Which of 9 crystals that contain lead has an effective electron mass of 0.27 mₑ, within 0.03 mₑ? This is answered by calculating the effective electron mass of one candidate at a time, with r2SCAN+rVV10 in VASP 6.6.1. For each candidate, the minimum direct gap is already known from previous calculations. These values are listed below.

```
candidate           minimum direct gap (eV)
SnPb5O8 (P-1)                           3.0
ZnPb2H6 (P2_1/c)                        1.7
TaPb2BiO6 (Pmm2)                        1.8
SrZr2PbO6 (P4/mmm)                      3.6
ZnPbSe2 (Cm)                            1.4
SnPbSeS (Amm2)                          1.0
HgPbSe2 (Cm)                            1.1
ZnWPb2O6 (Fm-3m)                        3.1
ZrTiPb2O6 (Fm-3m)                       2.9
```

The choice of candidates is guided by earlier results for crystals that contain lead. In these, a larger minimum direct gap has mostly come with a larger effective electron mass.

The search starts with ZnWPb2O6, whose effective electron mass turns out to be 1.38 mₑ.

To bring the result down, the search picks a crystal with a smaller minimum direct gap: SnPbSeS (1.0 eV). It gives 0.21 mₑ.

By a linear estimate from the last two results, the target corresponds to a minimum direct gap near 1.1 eV. The closest remaining candidate is HgPbSe2 (1.1 eV), which yields 0.52 mₑ.

The search ends here without a match. Judging by the results so far and by the rule that guided the search, the wanted crystal should have a minimum direct gap between 1.0 eV and 1.1 eV, but none of the untried candidates lies in that range. The closest result was that of SnPbSeS, at 0.21 mₑ.